Locating the target ionisation energy in a screen of films with (110) faces that contain fluorine

The task is to find, among 13 films with (110) faces that contain fluorine, one with an ionisation energy of 6.86 eV within 0.20 eV. The ionisation energy is calculated with HSE06 in VASP, candidate by candidate. Relaxation of the structures was done earlier, with PBEsol. For each candidate, the band gap from earlier calculations is listed below.

```json
[
  {"candidate": "Mg3ClF5(110)", "crystal structure": "–", "film": "10 Å, Cl at the surface", "band gap (eV)": 4.21},
  {"candidate": "KF(110)", "crystal structure": "–", "film": "11 Å, K at the surface", "band gap (eV)": 6.22},
  {"candidate": "ZrNF(110)", "crystal structure": "half-Heusler", "film": "5.5 Å", "band gap (eV)": 3.69},
  {"candidate": "Mg3HF5(110)", "crystal structure": "–", "film": "10 Å, H at the surface", "band gap (eV)": 4.90},
  {"candidate": "MgF2(110)", "crystal structure": "–", "film": "10 Å, F at the surface", "band gap (eV)": 8.02},
  {"candidate": "K2AgF3(110)", "crystal structure": "–", "film": "11 Å, Ag at the surface", "band gap (eV)": 3.87},
  {"candidate": "CaHF(110)", "crystal structure": "half-Heusler", "film": "11.5 Å", "band gap (eV)": 4.79},
  {"candidate": "PdF4(110)", "crystal structure": "I4_1md", "film": "9.3 Å", "band gap (eV)": 1.50},
  {"candidate": "K2NaF3(110)", "crystal structure": "–", "film": "11 Å, Na at the surface", "band gap (eV)": 6.49},
  {"candidate": "Cs2WCl4F2(110)", "crystal structure": "–", "film": "7 Å, F at the surface", "band gap (eV)": 0.83},
  {"candidate": "Cs2PtBr4F2(110)", "crystal structure": "–", "film": "8 Å, F at the surface", "band gap (eV)": 2.90},
  {"candidate": "SrF2(110)", "crystal structure": "fluorite", "film": "14.3 Å", "band gap (eV)": 7.12},
  {"candidate": "Mg3BrF5(110)", "crystal structure": "–", "film": "10 Å, Br at the surface", "band gap (eV)": 2.37}
]
```

Among films with (110) faces that contain fluorine, a larger band gap has mostly gone with a higher ionisation energy in earlier results, and the choice follows this. Starting with K2AgF3(110), we obtain an ionisation energy of 7.57 eV. Too high. We move to a smaller band gap and take Cs2PtBr4F2(110) (2.90 eV), which gives 6.80 eV. This crystal fits the target within tolerance, so the search stops here.